Finding the share of Ga replaced by Al that gives Ga4InSb5 (Cm) a chosen mean nearest-neighbour distance

The question here is at which share of Ga replaced by Al the mean nearest-neighbour distance of Ga4InSb5 (Cm) reaches 2.6427 Å, within 0.0007 Å. I answered it with LDA calculations in CP2K 2026.2. Runs are possible only at the following settings: 0, 25, 62.5, 75 and 100 %.

I started at 75 %. This gives 2.6447 Å.

The first result is too high. It is not yet clear which way to go. To find out, a run at 25 % follows. It gives 2.6357 Å.

A straight line through the last two runs reaches the target at about 64 %. The nearest available setting is 62.5 %. It gives 2.6422 Å.

This result is within the tolerance of the target. The search ends here.